The task: find, among 9 crystals that contain cadmium, a crystal whose effective electron mass comes within 0.001 mₑ of 0.210 mₑ. CP2K 2026.2 computes one candidate after the other with PBE+D4.

The table below shows the band gap of every candidate, taken from earlier calculations.

| candidate | band gap (eV) |
|---|---|
| CdSe (wurtzite) | 0.601 |
| Mg3CdSe2S2 (Cm) | 2.230 |
| Cd2SeS (P-4m2) | 0.738 |
| MgZn3CdTe5 (R3m) | 0.924 |
| ZnCd3Te2Se2 (Pm) | 0.388 |
| Mg4ZnCd3Te8 (R3m) | 1.174 |
| Zn3CdHgTe5 (Cm) | 0.526 |
| Cd4SeS3 (P-43m) | 0.887 |
| ZnCd3Te2SeS (Cm) | 0.510 |

Earlier results for crystals that contain cadmium show that those with a larger band gap mostly have a larger effective electron mass as well. This trend guides the choice of candidates. We begin with ZnCd3Te2Se2, which gives 0.060 mₑ. To raise the value, we try Mg3CdSe2S2, with a band gap of 2.230 eV, which is larger. It returns 0.210 mₑ. That matches the target of 0.210 mₑ, and the search ends after two runs.